Searching crystals of three elements for a given density

I ask which of 11 crystals of three elements has a density of 4.58 g/cm³, within 0.20 g/cm³, and calculate the density for one candidate at a time with HSE06 in the unnamed code.

Known beforehand is the mean atomic mass of each candidate. It is listed here.

| candidate | mean atomic mass (u) |
|---|---|
| PdPtSi4 (Fdd2) | 69 |
| YSc3O6 (Pmn2_1) | 32 |
| ScZrN2 (R-3m) | 41 |
| ZrTaN2 (Pmma) | 75 |
| Cd2HgO3 (R-3m) | 79 |
| ScCuSe2 (I-42d) | 67 |
| MgMoO4 (I4_1/a) | 31 |
| ZrNbC2 (P-3m1) | 52 |
| Al2NiAg (Heusler) | 55 |
| Ba4CaO5 (I4/m) | 67 |
| ZnGaN2 (P-4m2) | 41 |

Earlier results for crystals of three elements show that those with a higher mean atomic mass mostly have a higher density, and I use this to guide the choice.

1. For ZrNbC2, the first candidate, the result is 7.26 g/cm³.
2. Too high. I therefore pick MgMoO4, whose mean atomic mass is lower at 31 u, and obtain 4.64 g/cm³.

This crystal meets the target of 4.58 g/cm³, so the search ends here.